The aim is to find the pressure at which La3Ti2N3O4 (I-4m2) has a mean nearest-neighbour distance of 2.1388 Å (tolerance 0.0020 Å). Calculations were run with PET-OMat-S in UPET 0.3.1. The available settings are limited to 0, 4, 8 and 12 GPa.

A first calculation at 0 GPa returns 2.1561 Å.

The current value is too high, and pressure usually brings the atoms closer together. The search therefore continued with 4 GPa, which produced 2.1394 Å.

The result falls within the tolerance, which completes the search.